At which pressure does the lattice parameter a of ZrHfN2 (P3m1) reach 3.1549 Å, within 0.0020 Å? We answer this with MACE-MPA-0 calculations in MACE 0.3.16. Calculations can be done at 0, 3, 6 and 12 GPa only.

At 0 GPa, the first run gives 3.1799 Å.

So far the value is too high. We know that pressure usually shortens the lattice parameters. The search therefore moves to 6 GPa and obtains 3.1544 Å.

The result meets the target of 3.1549 Å within the tolerance. The search ends after two runs.